# Locating the biaxial strain in the (0001) plane at which Na3LiS4 (P3m1) attains a required minimum direct gap

Using GPAW with PBEsol, we determined which biaxial strain in the (0001) plane brings the minimum direct gap of Na3LiS4 (P3m1) to 1.09 eV, allowing a deviation of 0.01 eV. Runs are available at -2, -1, 0, +1 and +2 % and at no other settings.

The first run, at -2 %, gives 1.02 eV.
An undershoot at the very first run, which used the outermost setting, leaves a single direction open. Moving one step in that direction, to -1 %, gives 1.09 eV.
This lies within the tolerance, and the search ends here.